# Pressure required for a given volume per atom of Sn6O (P-31m)

For Sn6O (P-31m), the pressure is varied until the calculated volume per atom equals 21.6 Å³ within 0.2 Å³. All runs use PBEsol in VASP 6.6.1. Calculations are available only at the following settings: 0, 2, 4 and 8 GPa.

At 0 GPa, the initial run gives 23.5 Å³. With the result too high, the next setting is chosen on the side indicated by physics: pressure lowers the volume per atom. The run at 4 GPa returns 22.2 Å³. The change was in the correct direction but insufficient, so the search continues further to 8 GPa, where the value is 21.2 Å³. The neighbouring settings 4 GPa and 8 GPa give results on either side of 21.6 Å³, and both miss the tolerance. The best available setting is therefore 8 GPa, with 21.2 Å³. On a straight line between the two results, the target corresponds to about 6.4 GPa.